This section shows how to search a set of 13 crystals that contain lutetium for a volume per atom of 9.93 Å³, within 0.60 Å³. The volume per atom of each candidate is calculated in turn with PBEsol in SIESTA.

To guide the search we use the mean atomic mass, which is known for each candidate and shown in the following table.

| candidate | mean atomic mass (u) |
|---|---|
| LuPtSb (half-Heusler) | 163.9 |
| LuTaS2 (P-6m2) | 105.0 |
| LuMg (CsCl type) | 99.6 |
| LuYTl6 (P4/mmm) | 186.3 |
| LuH2 (fluorite) | 59.0 |
| LuF3 (ReO3 type) | 58.0 |
| LuH2Cl (P6/mmm) | 53.1 |
| LuS (rock salt) | 103.5 |
| Lu3GaO6 (Cm) | 69.1 |
| LaLuAl2O6 (Fm-3m) | 46.4 |
| LuAlO3 (P2_1/m) | 50.0 |
| LaLuO3 (P2_1/m) | 72.4 |
| LuGaAsP (Pmm2) | 87.6 |

For crystals that contain lutetium, earlier results suggest a simple rule: where the mean atomic mass is higher, the volume per atom is mostly larger as well. We let this rule guide the search.

Our starting candidate is LuH2Cl, whose volume per atom is found to be 14.83 Å³. The result exceeds the target. Following the rule of thumb, we move to a lower mean atomic mass and calculate LaLuAl2O6, whose mean atomic mass is 46.4 u. The result is 10.33 Å³. With this result we have found the crystal we were looking for, and no further candidates need to be examined.